Here is our question. Which of 9 crystals of space group Cm that contain selenium has an effective electron mass of 0.108 mₑ, within 0.010 mₑ? We calculate the effective electron mass for one candidate at a time, using r2SCAN in the unnamed plane-wave code. The next table shows one known value per candidate. It is the minimum direct gap, taken from earlier calculations.

```
candidate      minimum direct gap (eV)
Zn2PbTe2Se                       1.218
Mg3Cd2Te3Se2                     1.891
BeCu2SiSeS3                      1.731
Zn3Cd2Te3Se2                     1.198
Cd6TeSe2S3                       0.946
Mg2Cd3Te3Se2                     1.627
MgInAgSe3                        0.707
Zn2CdTe2Se                       1.228
CaMg2ZnCd2Se6                    2.043
```

For crystals of space group Cm that contain selenium, a larger minimum direct gap mostly goes with a larger effective electron mass. Earlier results show this. It helps us pick the next candidate. First we calculate Mg3Cd2Te3Se2. The result is 0.178 mₑ. The target is lower than this. We move to a crystal with a smaller minimum direct gap. That is Mg2Cd3Te3Se2, at 1.627 eV. The result is 0.146 mₑ. A linear estimate from the last two results places the target near a minimum direct gap of 1.314 eV. The closest remaining candidate is Zn2CdTe2Se, at 1.228 eV, giving 0.106 mₑ. This is the crystal we were looking for. The search stops here.